Calculations with r2SCAN in VASP are used to find out at which biaxial strain in the (001) plane the density of V3B2 (P4/mbm) equals 5.84 g/cm³, within 0.01 g/cm³. Only the following settings are available for runs: -1.6, -0.8, 0, +0.8 and +1.6 %.

A first calculation at 0 % yields 5.91 g/cm³. Here stretching a crystal usually lowers its density. With the value so far too high, that places the next run at +1.6 %, and the result there is 5.78 g/cm³. Drawing a straight line through the last two results, we expect the target near +0.86 %. We run at +0.8 %, the closest setting available, and obtain 5.84 g/cm³. We have reached the target of 5.84 g/cm³ within the tolerance, which ends the search.